## Search over biaxial strain in the (0001) plane for a chosen density of ZrHfTiTe6 (P3m1)

Calculations with PBE+D3(BJ) in GPAW were used to find at which biaxial strain in the (0001) plane the density of ZrHfTiTe6 (P3m1) came to 7.310 g/cm³, within 0.020 g/cm³. At no setting other than -1.5, -0.75, 0, +0.75 and +1.5 % was a run possible.

The first run, at 0 %, gave 7.378 g/cm³. The value so far was too high. Since stretching a crystal usually lowers its density, the next run used +0.75 %, which gave 7.297 g/cm³. This lay within the tolerance, and no further settings were tried.